The minimum direct gap of NbPb2SbO6 (Amm2) is to be brought to 1.71 eV, within 0.02 eV, by varying the biaxial strain in the (010) plane. Each run is a PBE calculation in Quantum ESPRESSO. The accessible settings are limited to -1, 0, +1 and +2 %.

A first run at +1 % yields 1.85 eV. The result exceeds the target. A second run, at -1 %, shows the direction and gives 1.59 eV. Drawing a straight line through the last two results puts the target near -0.1 %. The run at 0 %, the nearest setting, gives 1.70 eV. The result is close enough to 1.71 eV, and the search is complete after three runs.

In order, the runs were as follows.

| strain (%) | minimum direct gap (eV) |
|---|---|
| 1 | 1.85 |
| -1 | 1.59 |
| 0 | 1.70 |